Which of 10 crystals of space group P3m1 has a maximum zone-centre phonon frequency without LO shift of 343 cm⁻¹, within 10 cm⁻¹? Candidates are calculated one at a time with PET-OMat-S+D3(BJ) using UPET.

The table below gives the known mean atomic mass of every candidate.

| candidate | mean atomic mass (u) |
|---|---|
| Zn2BeS3 | 39.33 |
| Be2PI | 43.97 |
| Ga8Te2Se3S3 | 71.63 |
| Zr2SeS3 | 59.60 |
| BaBeSe2 | 76.07 |
| ZrHfSnS6 | 64.53 |
| Bi6TeSe5 | 148.03 |
| Ga3InTe2Se2 | 92.14 |
| Ga2SiTe | 73.78 |
| ZrHf2Se2S4 | 81.60 |

For crystals of space group P3m1, earlier data link mean atomic mass and maximum zone-centre phonon frequency without LO shift in opposite directions. A higher mean atomic mass mostly comes with a lower maximum zone-centre phonon frequency without LO shift. The search follows this link.

First, BaBeSe2 is calculated. It gives 498 cm⁻¹. The result is above the target. The next candidate should have a higher mean atomic mass. That is Ga3InTe2Se2, at 92.14 u, which gives 277 cm⁻¹. The last two results, joined by a straight line, suggest a mean atomic mass of about 87.34 u. ZrHf2Se2S4 is nearest among those left, at 81.60 u. It gives 336 cm⁻¹. The search is complete after three runs. This crystal meets the target.